At what share of Na replaced by K does the longitudinal speed of sound of NaI (rock salt) come to 2.516 km/s, within 0.010 km/s? This is answered by calculations with PBEsol, carried out in VASP. The settings covered by the runs are 0, 25, 75 and 100 %. No other settings can be checked with this data.

The first run, at 25 %, gives 2.716 km/s. That is too high, but one result alone does not tell which way to move. So the next run is at 100 %, which gives 2.520 km/s. The result is within the tolerance, so the search stops here.